This search goes through 11 crystals that contain iron, calculating one Debye temperature at a time with MACE-MPA-0 in MACE, until one comes within 6.0 K of 561.8 K. The table below lists the mean atomic mass of each candidate, which is already known.

```
candidate	mean atomic mass (u)
Fe5CuPt2 (Cmmm)	92
La2AlFeO6 (Fm-3m)	46
FeCu3 (Cu3Au type)	62
FeCo2Pt (Pmmm)	92
FeCoPt2 (I-4m2)	126
Fe2Mo2N (P4/mmm)	64
FeCo2Ni4Cu (Pmm2)	59
MnFe3NiPt3 (P2/m)	108
FeNi4Cu2Pt (P4mm)	77
MnAlFeNi (F-43m)	49
NaLiFe4O6 (P-3m1)	29
```

For crystals that contain iron, a higher mean atomic mass has mostly gone together with a lower Debye temperature in earlier results, and this helps us decide which candidate to try.

First, we calculate FeCo2Ni4Cu. The result is 485.8 K. That is too low. Moving to a lower mean atomic mass, we take La2AlFeO6, whose mean atomic mass is 46 u. Its result is 563.9 K. The search ends here, as this crystal matches what we were looking for.